### Which of the crystals that contain tantalum has the wanted Fermi velocity

Target: a Fermi velocity of 7.83 ×10⁵ m/s, within 0.06 ×10⁵ m/s. Candidates: 8 crystals that contain tantalum. Each is calculated in turn with HSE06, using the unnamed code. The geometries come from a prior relaxation with r2SCAN. For all candidates, the mean atomic mass is already available:

```
candidate  structure  mean atomic mass (u)
Ta3Mo          Fm-3m                 159.7
TaPd2           Immm                 131.3
TaIr          P4/mmm                 186.6
TaPt          P4/mmm                 188.0
Ta3Nb          Fm-3m                 158.9
TaRh          P4/mmm                 141.9
Ta3Ru          Fm-3m                 161.0
TaAu          P4/mmm                 189.0
```

Guide: among crystals that contain tantalum, earlier results link a higher mean atomic mass with a higher Fermi velocity in most cases.

The first candidate is Ta3Nb. Its Fermi velocity comes out as 6.58 ×10⁵ m/s. The result is below the target. A higher mean atomic mass is needed, so TaAu (189.0 u) comes next and gives 7.81 ×10⁵ m/s. This matches the target of 7.83 ×10⁵ m/s, so this crystal is the one sought. The search ends after two runs.